## Matching a target minimum direct gap within crystals of two elements

I look for a minimum direct gap of 3.897 eV, within 0.200 eV, among 11 crystals of two elements. Each candidate is calculated separately with MS2 in VASP. The structures were relaxed beforehand with PBEsol.

I already have the mean atomic mass for each candidate. It is listed here:

<table>
<tr><th>candidate</th><th>structure</th><th>mean atomic mass (u)</th></tr>
<tr><td>GeO2</td><td>P3_121</td><td>35</td></tr>
<tr><td>Sn3N4</td><td>P6_3/m</td><td>59</td></tr>
<tr><td>TiO2</td><td>P3_121</td><td>27</td></tr>
<tr><td>SiO2</td><td>P3_221</td><td>20</td></tr>
<tr><td>Sc2O3</td><td>C2/m</td><td>28</td></tr>
<tr><td>Si3Ge</td><td>Imm2</td><td>39</td></tr>
<tr><td>SnO2</td><td>rutile</td><td>50</td></tr>
<tr><td>SiO2</td><td>rutile</td><td>20</td></tr>
<tr><td>Si3Ge2</td><td>Imm2</td><td>46</td></tr>
<tr><td>ZnO</td><td>rock salt</td><td>41</td></tr>
<tr><td>PbS2</td><td>I4/mcm</td><td>90</td></tr>
</table>

For crystals of two elements, I know from earlier results that the minimum direct gap is mostly smaller when the mean atomic mass is higher. I pick candidates accordingly.

First candidate: SiO2 (P3_221). Result: 6.500 eV.

Too high. Moving to a higher mean atomic mass, the next choice is Si3Ge2 (46 u), which yields 1.113 eV.

A linear estimate gives a mean atomic mass of about 33 u. Among the remaining candidates, GeO2 is closest with 35 u. It gives 3.820 eV.

This crystal meets the target. Done after three runs.